How the minimum direct gap of Zn2Cd3Se2S3 (R3m) depends on strain along [1-100] under uniaxial stress

At what strain along [1-100] under uniaxial stress does the minimum direct gap of Zn2Cd3Se2S3 (R3m) come to 2.47 eV, to within 0.01 eV? I looked for it with mBJ, run in VASP. The crystal structures had been relaxed beforehand with PBEsol, a different method from the one used here. Any run would have to use one of -4.5, -3, -1.5 and 0 %.

At -1.5 %, the first result is 2.58 eV.

That lies above the target. A second run at 0 % was needed to find the direction. It gives 2.63 eV.

A straight line through the last two runs reaches the target at about -4.8 %. The nearest available setting is -4.5 %, which gives 2.47 eV.

This one is within the tolerance. The search is finished.

I have put every run in the table below, in order.

| strain (%) | minimum direct gap (eV) |
|---|---|
| -1.5 | 2.58 |
| 0 | 2.63 |
| -4.5 | 2.47 |